The aim is to find the share of S replaced by Se at which LiS (P6_3/mmc) has a volume per atom of 16.3 Å³, within 0.2 Å³. Each run is an r2SCAN calculation in VASP. Runs can only be done at 0, 25, 50, 75 and 100 %.

Starting at 50 %, the calculation gives 17.8 Å³.

The result is too high, but a single run does not show the direction. The next run, at 25 %, gives 17.0 Å³.

A linear estimate from the last two runs points to about 3 %. The closest setting on offer is 0 %. It gives 16.3 Å³.

That lies within the tolerance around the target of 16.3 Å³. The search stops here.